This memo records a search for the share of Ge replaced by Si at which GeS2 (P4_2/nmc) has a mean nearest-neighbour distance of 2.2542 Å, within 0.0050 Å, using rev-vdW-DF2 in VASP 6.6.1. The accessible settings are limited to 0, 25, 50, 75 and 100 %.

The first run, at 25 %, gives 2.2158 Å. With the value too low and no direction yet known, the next setting is 0 %. Result: 2.2576 Å. This satisfies the tolerance, so no further runs are needed. Total: two runs.